For Ti2HgC2 (P4mm), the strain along [110] under uniaxial stress is varied until the mean nearest-neighbour distance lies within 0.0006 Å of 2.1013 Å. The mean nearest-neighbour distance at each setting is calculated with PBE in the unnamed code. Runs are available only at -1.5, -0.75, 0, +0.75 and +1.5 %.

Run 1 at 0 %: 2.1078 Å. The result so far is too high. Since stretching a crystal usually moves its atoms apart, the next run uses -0.75 %, which gives 2.1046 Å. A linear estimate from the last two runs puts the target near -1.52 %. The closest setting available is -1.5 %, and it yields 2.1016 Å. This meets the target of 2.1013 Å within the allowed deviation. No further runs are needed.

The runs described above are summarized below in chronological order.

```
strain (%)  mean nearest-neighbour distance (Å)
0                                        2.1078
-0.75                                    2.1046
-1.5                                     2.1016
```